Calculations with PBE in the unnamed code were performed for one candidate at a time, in order to identify among 10 crystals that contain osmium one whose Young's modulus is 183 GPa, within 6 GPa. The mean nearest-neighbour distance of each candidate, as known from earlier calculations, is listed in the following table.

| candidate | structure | mean nearest-neighbour distance (Å) |
|---|---|---|
| OsS2 | Pa-3 | 2.3077 |
| Ti8Mn4BeOs3 | Pm-3m | 2.6134 |
| OsSbP | Pmn2_1 | 2.4462 |
| OsBiP | Pmn2_1 | 2.4714 |
| OsAs2 | Pnnm | 2.4676 |
| NbOsO4 | Cmmm | 2.0145 |
| OsAsP | Pmn2_1 | 2.3615 |
| OsO3 | ReO3 type | 1.8792 |
| K2OsMoO6 | P4/mmm | 2.1126 |
| Ti8Mn4Be3Os | Pm-3m | 2.5834 |

In the search, use was made of the tendency, seen in earlier results for crystals that contain osmium, of a larger mean nearest-neighbour distance to go mostly with a lower Young's modulus.

For OsS2, the first candidate, the calculation gave 337 GPa. As the value exceeded the target, Ti8Mn4BeOs3, whose mean nearest-neighbour distance is larger at 2.6134 Å, was calculated next and gave 184 GPa. The search was accordingly concluded, this crystal being the one that was looked for.